The thickness of a film with (10-10) faces that gives MnCdTe2 (P-3m1) a chosen work function

The target is a work function of 4.507 eV for MnCdTe2 (P-3m1), with a tolerance of 0.020 eV. The setting varied is the thickness of a film with (10-10) faces. Each run uses PBE in GPAW. Only the settings 3.7, 7.3, 11 and 14.7 Å were available for the runs.

A first calculation at 7.3 Å returns 4.788 eV.

The value is too high. A single run cannot show the trend, so we also run at 3.7 Å. That gives 4.509 eV.

The result is within the tolerance. No further runs are needed.